Matching a required band gap within a set of crystals that contain sulfur

Among 11 crystals that contain sulfur, I look for a band gap of 0.48 eV within 0.10 eV. Each candidate is calculated in turn with TPSS in VASP. Earlier calculations give the mean nearest-neighbour distance for each candidate, as summarised below.

\begin{tabular}{lr}
\hline
candidate & mean nearest-neighbour distance (Å) \\
\hline
CdS (rock salt) & 2.74 \\
Mg3CdS4 (Cm) & 2.47 \\
Pb2SeS3 (Fmm2) & 2.47 \\
CdS (zinc blende) & 2.57 \\
TiS (NiAs type) & 2.48 \\
Hg2SeS (R-3m) & 2.81 \\
ScPS4 (I-4) & 2.13 \\
Mg4Ta2S9 (P-3c1) & 2.44 \\
TeSO6 (R-3) & 1.72 \\
MgZn2S3 (P3m1) & 2.36 \\
PbSeS (Ima2) & 2.53 \\
\hline
\end{tabular}

For crystals that contain sulfur, earlier results indicate that the band gap is mostly smaller where the mean nearest-neighbour distance is larger. This guides my choice.

For the first candidate, Mg4Ta2S9, the calculation gives 1.16 eV. Too high. A crystal with a larger mean nearest-neighbour distance comes next, namely CdS (zinc blende) at 2.57 Å, which gives 1.24 eV. The value for CdS (zinc blende) runs against the expected trend, so I cannot rely on the mean nearest-neighbour distance alone. Since the value is too high, the next candidate should have a larger mean nearest-neighbour distance. I take Hg2SeS (2.81 Å), which yields 0.00 eV. Following a straight line through the last two results, the target should lie near a mean nearest-neighbour distance of 2.72 Å. The closest remaining candidate, CdS (rock salt) at 2.74 Å, gives 0.48 eV. The value agrees with 0.48 eV within the tolerance, so this crystal is the answer to the search.